# Gallium-doped crystals: looking for a chosen substitution energy

The question now is which of 10 gallium-doped crystals has a substitution energy of 0.5 eV, to within 0.1 eV. I calculate the substitution energy with HSE06 in the unnamed code, one candidate at a time. Earlier calculations give me the change in volume per atom for each candidate, as follows.

| candidate | crystal structure | defect | change in volume (%) |
|---|---|---|---|
| ZnCN2 | I-42d | Ga-doped, cell of 32 atoms | 0.96 |
| MnAl12 | Im-3 | Ga-doped, cell of 26 atoms | 0.00 |
| B13C2 | R-3m | Ga-doped, cell of 60 atoms | 2.18 |
| TiAlCu2 | Heusler | Ga-doped, cell of 32 atoms | −0.08 |
| Cu2GeSe2S | Imm2 | Ga-doped, cell of 30 atoms | −0.35 |
| CuAgHgGeTe4 | I-4 | Ga-doped, cell of 32 atoms | −0.12 |
| Ru2B3 | P6_3/mmc | Ga-doped, cell of 40 atoms | 2.74 |
| SrCuO2 | P4/mmm | Ga-doped, cell of 32 atoms | 0.93 |
| YSi2 | I4_1/amd | Ga-doped, cell of 54 atoms | 0.20 |
| FeSi | CsCl type | Ga-doped, cell of 32 atoms | 0.58 |

Within gallium-doped crystals, earlier results point to a trend: the change in volume per atom and the substitution energy mostly increase together. I choose the next candidate with this in mind.

I start with Ga-doped Cu2GeSe2S, whose substitution energy comes out at −1.0 eV. Too low, then. I move to Ga-doped FeSi, whose change in volume per atom is larger at 0.58 %, and get 0.5 eV. The result lies within the tolerance of the target, which makes this the crystal I wanted.